Which of 13 crystals of two elements reaches a transverse speed of sound of 2.904 km/s within 0.080 km/s? I address this with GFN1-xTB calculations in tblite, one candidate after another.

The mean atomic mass is already known for every candidate and is listed below.

| candidate | mean atomic mass (u) |
|---|---|
| SiGe (P-6m2) | 50 |
| GeC3 (P-4m2) | 27 |
| ZrSe2 (P2_1/c) | 83 |
| BeSe (rock salt) | 44 |
| Si5Ge3 (P-43m) | 45 |
| InP (R-3m) | 73 |
| AlAs (zinc blende) | 51 |
| Nb7V (I4/mmm) | 88 |
| Ge3C (Cm) | 57 |
| SiSn2 (P3m1) | 89 |
| SiGe3 (P-4m2) | 61 |
| Ge11Pb (P3m1) | 84 |
| TaW7 (P2/m) | 183 |

Earlier results for crystals of two elements show that those with a higher mean atomic mass mostly have a lower transverse speed of sound. I use this trend to guide the choice of the next candidate. I start with GeC3, whose transverse speed of sound comes out as 6.200 km/s. Since the value is too high, the next candidate should have a higher mean atomic mass. I take TaW7 (183 u), which yields 2.905 km/s. I therefore take this crystal as the one I was looking for, since its result meets the target within the tolerance. In total I made two runs.